### Worked example: the biaxial strain in the (001) plane at which Cu3Ag3Sn2 (Pm) reaches a given volume per atom

For Cu3Ag3Sn2 (Pm) we seek the biaxial strain in the (001) plane that brings its volume per atom to 16.011 Å³, allowing a tolerance of 0.020 Å³. The calculations are run with PBEsol in VASP 6.6.1. Runs are available at -3, -2, -1 and 0 % only, so the answer must be sought among these settings.

A first calculation at 0 % yields 16.075 Å³. It is known that stretching a crystal usually gives it more volume. With the present result too high, that points us towards -1 %, and the calculation there gives 15.974 Å³. No available setting meets the tolerance. The target, 16.011 Å³, falls between the results at the neighbouring settings -1 % and 0 %, and the nearer of them is -1 %, giving 15.974 Å³. Interpolating linearly between the two, we would reach the target at roughly -0.6 %.